The task is to pick, from 9 crystals that contain indium, the one whose minimum direct gap is 0.26 eV within 0.05 eV. We work through the candidates one by one, using PBE+D3 in PySCF. Before these calculations, the crystal structures had been relaxed with a different method, PBEsol. We already have the mean atomic mass for all the candidates, as listed here.

```
candidate,structure,mean atomic mass (u)
LiInS2,R3m,46.5
InP,zinc blende,72.9
AlInP2,P-4m2,50.9
InP,wurtzite,72.9
GaIn3P4,P-43m,67.3
Al2Ga3InAs6,P3m1,69.0
Al2Ga3InN6,P3m1,38.5
Al2Ga3InP6,P3m1,47.0
Al2GaInN4,P-42m,36.8
```

When we look at earlier results for crystals that contain indium, a higher mean atomic mass tends to go with a smaller minimum direct gap. That gives us a sensible way to choose.

1. First up is Al2Ga3InP6, for which we obtain 1.28 eV.
2. The result is above the target. Following the rule of thumb, we move to a higher mean atomic mass and choose Al2Ga3InAs6 (69.0 u), which gives 0.25 eV.

This crystal matches the target closely enough, and the search is complete.